# Searching among crystals of space group Cm for a chosen effective electron mass

The search covers 10 crystals of space group Cm. The target is an effective electron mass of 0.174 mₑ with a tolerance of 0.010 mₑ, and each candidate is calculated singly with LDA in CP2K. The starting point is the band gap of each candidate, taken from earlier calculations. The table lists them.

\begin{tabular}{lr}
\hline
candidate & band gap (eV) \\
\hline
ZnSnO2 & 1.4 \\
Ga2InP3 & 1.0 \\
Zn5Ge3O8 & 0.4 \\
Zn3Al3Sb2AsSe3 & 0.5 \\
MgZn2CdSe2S2 & 1.4 \\
Zn4Te3S & 0.6 \\
Zn2AlAgS3O & 1.0 \\
SiGeN2O & 4.1 \\
Zn4Pb4SeS7 & 1.5 \\
YAl3In2N6 & 1.6 \\
\hline
\end{tabular}

Among crystals of space group Cm, the band gap and the effective electron mass mostly rise together, according to earlier results. The search uses this relation.

1. The first candidate is Zn4Te3S. Its effective electron mass comes out as 0.119 mₑ.
2. The target lies above this value. The next crystal should have a larger band gap, and Ga2InP3, at 1.0 eV, is chosen. Its result is 0.171 mₑ.

With this result the sought crystal is found. The search is complete.